# Finding a chosen band gap among crystals that contain tin

Which of these 9 crystals that contain tin has a band gap of 0.40 eV, within 0.10 eV? The band gap is calculated with LDA in GPAW 26.7.0, one candidate at a time. The crystal structures were relaxed with PBEsol before these calculations. To guide the choice, the mean atomic mass is known for all candidates:

| candidate | structure | mean atomic mass (u) |
|---|---|---|
| ZrSn3S8 | R-3m | 58.7 |
| MnAg2Sn | Heusler | 97.3 |
| Mg2ZrSnO6 | I4/m | 35.5 |
| ZrSnO4 | C2 | 45.7 |
| Sr2SnPbO6 | P4/mmm | 59.7 |
| Sr2NbSnO6 | P4/mmm | 48.3 |
| ZnAl4SnO8 | C2/m | 30.0 |
| GeSnPb3C3 | Cm | 106.1 |
| SiGe2SnO8 | P3m1 | 35.0 |

The choice here is guided by earlier results for crystals that contain tin, where a higher mean atomic mass has mostly come with a smaller band gap. Starting with Mg2ZrSnO6, the calculation gives 2.16 eV. That is above the target. Next comes ZrSn3S8, with a higher mean atomic mass of 58.7 u, and it gives 0.41 eV. The result falls within the tolerance, so this crystal is the answer and no more candidates need checking.